# Finding the biaxial strain in the (0001) plane that gives NaTlO2 (R-3m) a chosen minimum direct gap

The aim is to find the biaxial strain in the (0001) plane at which the minimum direct gap of NaTlO2 (R-3m) reaches 2.64 eV, within 0.01 eV. Calculations with PBE0@PBE in GPAW answer this. Structural relaxation preceded these calculations and was done with PBEsol. The search is restricted to -3, -2, -1 and 0 %, since runs are possible at these settings alone.

Starting at -1 %, the calculation returns 2.60 eV. The first value falls below the target. A second run at -2 % is needed to find the direction, and it gives 2.64 eV. This value is within the tolerance. The search ends after two runs.